Screening crystals of three elements for a target minimum direct gap

Among 14 crystals of three elements, one with a minimum direct gap of 0.729 eV, within 0.100 eV, is sought. The minimum direct gap is obtained with GLLB-SC in GPAW, one candidate per run. Before the present calculations, each structure was relaxed with rev-vdW-DF2. For each candidate, the mean atomic mass is available in advance:

```
candidate  structure  mean atomic mass (u)
ZnSnO2          Aem2                  54.0
Sc2Ge2Se5      P-3m1                  70.0
MgSnO2          P4mm                  43.8
ZnSnS2         P-6m2                  62.1
Ge2PBr        Pmn2_1                  64.0
MoTeSe         P-6m2                 100.8
Ge2SeS        Pmc2_1                  64.1
AlB5As6           Pm                  44.2
BSbN2          P-3m1                  40.1
AlBN2           Pmmn                  16.5
GeSn3O4         C2/m                  61.6
Ge8Se7S           Cm                  72.9
Mo2SeS3         P3m1                  61.2
Ge2SeS        P2_1/m                  64.1
```

The candidates are crystals of three elements. For such crystals of three elements, earlier results link a higher mean atomic mass with a smaller minimum direct gap in most cases. The choice relies on this link.

The first calculation, for Mo2SeS3, yields a minimum direct gap of 1.553 eV. The result is too high, so the next candidate has a higher mean atomic mass: Ge8Se7S, at 72.9 u. It gives 1.557 eV. The result for Ge8Se7S moved away from the target, against the rule of thumb, so mean atomic mass alone does not decide the outcome. The search continues. Since the value is above the target, a crystal with a higher mean atomic mass is chosen next. This is MoTeSe (100.8 u), which gives 0.729 eV. The result matches the target of 0.729 eV within the tolerance, so this crystal is the one sought.